**Locating the pressure at which Si3GeO8 (Immm) reaches a target change in volume per atom**

The target is a change in volume per atom of -1.95 % for Si3GeO8 (Immm), with a tolerance of 0.09 %. We vary the pressure and calculate each setting with rigid-ion Morse in LAMMPS 22 Jul 2025. For this question the available settings are 2, 4, 6 and 8 GPa. Intermediate values cannot be run.

Our starting point is 8 GPa, which gives -2.55 %. Because the first run already sat at the end of the range and came out too low, every remaining setting lies on one side of it. We therefore continued with 6 GPa and obtained -1.95 %. The result lies within the tolerance, which completes the search after two runs.